## Finding the biaxial strain in the (001) plane that gives LiTi2O4 (spinel) a chosen volume per atom

The question is at which biaxial strain in the (001) plane the volume per atom of LiTi2O4 (spinel) reaches 10.593 Å³. A tolerance of 0.020 Å³ is allowed. Calculations with MACE-MPA-0 in MACE 0.3.16 answer it. We can run the calculation at -1.5, -0.75, 0, +0.75 and +1.5 %, and at no other setting.

First run: at 0 %, the value is 10.748 Å³. The value so far is too high. We know that stretching a crystal usually gives it more volume. The next setting is therefore -1.5 %. It gives 10.596 Å³. This is close enough. The search is complete after two runs.